This page records a search for the strain along [1-100] under uniaxial stress that gives ZnS (R3m) a band gap of 2.42 eV, within 0.01 eV. All runs were made with optB86b-vdW+U in VASP 6.6.1. The calculations were done on structures that had previously been relaxed with r2SCAN. No settings other than -4.5, -3, -1.5 and 0 % are accessible for the runs.

At −4.5 %, a value of 2.32 eV is found in the first run.

Too low a value was returned by the first run, made at an extreme setting. This left settings on a single side, of which −1.5 % was taken next. It gave 2.41 eV.

The target of 2.42 eV is reached within the tolerance. No further settings were tried.